Which of 9 films that contain magnesium has an ionisation energy of 4.5 eV, within 0.1 eV? We calculate the ionisation energy for one candidate at a time, with LDA in VASP. Before these calculations, the structures had been relaxed with HSE06.

The band gap of every candidate is already known from earlier calculations. Here they are.

```
candidate        crystal structure    film  band gap (eV)
Mg2AlAgS4(100)               I-42m  14.2 Å           1.34
SrMg2As2(11-20)              P-3m1   4.4 Å           1.33
Mg3BN3(110)                 P4/mmm   4.4 Å           0.99
Mg2ZnSe2S(100)              Cmc2_1  18.5 Å           2.34
MgF2(101)                   rutile  12.8 Å           5.95
Sr2MgSb2(110)               Cmc2_1   9.2 Å           0.73
Mg2CdSeS2(010)              Cmc2_1  10.7 Å           2.22
MgZnSe2(110)                 I-42d   8.2 Å           2.19
MgTe(11-20)              NiAs type   6.3 Å           0.86
```

The choice follows a trend seen in earlier results for films that contain magnesium. In these crystals, the ionisation energy mostly rises with the band gap. A larger band gap usually means a higher ionisation energy. The first candidate is MgZnSe2(110). Its ionisation energy comes out at 6.2 eV. Too high. Sr2MgSb2(110) has a smaller band gap, namely 0.73 eV, so it comes next. It gives 3.3 eV. Draw a straight line through the last two points. It reaches the target at a band gap of roughly 1.33 eV. SrMg2As2(11-20), at 1.33 eV, is the closest match left. It gives 4.5 eV. The result is within the tolerance of the target value. This crystal is the answer.